Here the goal is a volume per atom of 26.50 Å³ for Sb2Te2S (Cm), within 0.20 Å³, and the setting to vary is pressure. All runs use r2SCAN+D3(BJ) in VASP. As for the grid, it covers 0, 1.5, 3, 4.5 and 6 GPa and nothing in between, since no other settings could be run.

At 6 GPa, the first calculation comes out at 25.75 Å³.

The value so far is too low. Since pressure lowers the volume per atom, the next setting to try is 4.5 GPa, which gave 26.44 Å³.

Close enough: the result is within tolerance, and two runs were needed in total.